### Tuning the minimum direct gap of GaIn3TeSe3 (P3m1) by strain along [0001] under uniaxial stress

Which strain along [0001] under uniaxial stress brings the minimum direct gap of GaIn3TeSe3 (P3m1) to 0.42 eV, within 0.01 eV? PBE+D3(BJ) calculations in GPAW 26.7.0 are made at several settings to find out. The available settings are limited to -2, -1, 0, +1 and +2 %.

The first run, at 0 %, gives 0.35 eV. This is too low, and one run does not show which way to go. A second run at -1 % gives 0.28 eV. A straight line through the last two runs reaches the target at about +1.0 %. The nearest available setting, +1 %, gives 0.42 eV. The value is close enough to the target, so no further run is needed. The search took three runs.